Using PBE in GPAW 26.7.0, I look for the biaxial strain in its plane at which Sb2S3 (single layer) reaches an ionisation energy of 5.74 eV, within 0.01 eV. I can run calculations only at the following settings: 0, +0.8, +1.6 and +2.4 %.

Starting at 0 %, I get 5.65 eV. My first run used the setting at one end of the range, and its result came out too low. That leaves only settings on one side, so I ran +1.6 % next, which gives 5.74 eV. The value is close enough to 5.74 eV, so I end the search after two runs.